### Locating a crystal with a set volume per atom among crystals of space group C222

Among 11 crystals of space group C222, a volume per atom of 23.436 Å³, within 0.500 Å³, is sought. Each candidate is calculated in turn with PBEsol in VASP 6.6.1. For all candidates the mean atomic mass is known and listed below.

```
candidate,mean atomic mass (u)
Nb3MoO8,41.9
Zn2CdTe3,104.3
La2Mg7Cd,56.0
Zr2HfSiO8,43.1
NbAl6Mo2,49.6
TiAl8Pt3,70.7
Hf3SnO8,65.2
Ti2WMoSi8,50.0
TiTaSi3Ge,64.3
Ta2MoSi6,69.6
CoAuSn8,120.6
```

Among crystals of space group C222, those with a higher mean atomic mass have mostly had a larger volume per atom in earlier results, and the search uses this.

1. For Ta2MoSi6, the first candidate, the volume per atom is 13.976 Å³.
2. The value falls short of the target, so the next candidate has a higher mean atomic mass. CoAuSn8, at 120.6 u, gives 23.147 Å³.

This is within the tolerance, and the search stops at this crystal after two runs.